The aim was to find the biaxial strain in the (001) plane at which the density of ZrHf2TiO8 (P2) reached 6.59 g/cm³, within 0.01 g/cm³. This was answered with PBEsol calculations in VASP 6.6.1. No runs were possible between or beyond the listed settings, which were -2, -1, 0, +1 and +2 %.

The search began at 0 %, which gave 6.51 g/cm³. Because stretching a crystal usually lowers its density and the value so far was too low, the setting −2 % was tried next. It gave 6.59 g/cm³. This was close enough to 6.59 g/cm³, and the search was closed after two runs.